### Target density for HfTiO4 (I4_1md): search over the biaxial strain in the (001) plane

For HfTiO4 (I4_1md), the biaxial strain in the (001) plane is to be found at which the density comes to 6.859 g/cm³, with a tolerance of 0.010 g/cm³. The runs are done with PBEsol in VASP. Runs can be performed at the following settings only: 0, +0.75, +1.5 and +2.25 %.

First, 0 % is tried. This gives 7.082 g/cm³. It is known that stretching a crystal usually lowers its density. With the current value too high, the search was therefore moved to +1.5 %, which gave 6.940 g/cm³. From a straight line through the last two results, the target is expected near +2.36 %. The run is made at +2.25 % and gives 6.865 g/cm³. Since the tolerance is satisfied, the search stops at this point, after three runs.